The biaxial strain in the (001) plane at which the volume per atom of ThAu (Cmcm) reaches 25.13 Å³, within 0.01 Å³, is sought by calculations with PBEsol in VASP 6.6.1. No settings other than 0, +0.5, +1 and +1.5 % were considered in the runs.

The search is started at +1 %, which gives 25.32 Å³.

It is known that stretching a crystal usually gives it more volume. As the current value is too high, 0 % is run next and gives 25.13 Å³.

The target is thus met within the tolerance after two runs.